Among 12 crystals that contain antimony, which one has a Young's modulus of 52.75 GPa, within 5.00 GPa? We calculate the Young's modulus one candidate at a time with PET-OMat-S in UPET. Here is the mean nearest-neighbour distance for each candidate, taken from earlier calculations:

```
candidate,mean nearest-neighbour distance (Å)
In6Sb5P (P-4m2),2.811
Al3Sb2P (I-4m2),2.562
TaNbSb2 (Cm),2.804
Mn2PbSb (P-6m2),2.782
Na2Al2SiSb (P4mm),2.825
TaSbO5 (Pm),1.937
InB4Sb5 (Cm),2.349
Ga2InBSb4 (Pmm2),2.597
Y4AlGaSb6 (Pm),2.871
In4SbAsP2 (C2),2.644
Ga6Sb3As2P (P3m1),2.534
AlIn7Sb5P3 (P3m1),2.683
```

Among earlier results for crystals that contain antimony, those with a larger mean nearest-neighbour distance mostly have a lower Young's modulus, so that is what guides the choice here.

The first candidate is Ga6Sb3As2P, with a Young's modulus of 78.62 GPa.

We're above the target, so we pick AlIn7Sb5P3, whose mean nearest-neighbour distance of 2.683 Å is larger. That gives 50.38 GPa.

The result for AlIn7Sb5P3 is 50.38 GPa, close enough to 52.75 GPa, and that took two runs in total.